### Finding the biaxial strain in its plane that gives MoSe2 (single layer) the wanted ionisation energy

For MoSe2 (single layer), the ionisation energy should come to 5.52 eV, within 0.01 eV, and the task is to find the biaxial strain in its plane that does this. Calculations are made with MS2 in GPAW 26.7.0. For reference, the settings that can be run are 0, +0.75, +1.5 and +2.25 %. Values in between cannot be computed directly.

I start at +1.5 %, which gives 5.56 eV. That is too high. With one run it is not yet clear which way to go, so a second run is made at +0.75 %. It gives 5.52 eV. The target of 5.52 eV is now met within the tolerance, so the search ends after two runs.